The question to be answered is at which pressure the density of ZnSnO3 (R32) reaches 6.96 g/cm³, within 0.01 g/cm³. It is answered by calculations with PBEsol in the unnamed plane-wave code. It is assumed that runs are possible at 0, 2.5, 5 and 7.5 GPa and at no other settings.

At 0 GPa, the calculation yields 6.77 g/cm³. It is known that pressure raises the density. With the current value too low, the setting is therefore moved to 5 GPa, and 6.96 g/cm³ is obtained. The result agrees with the target within the tolerance, so the search is stopped after two runs.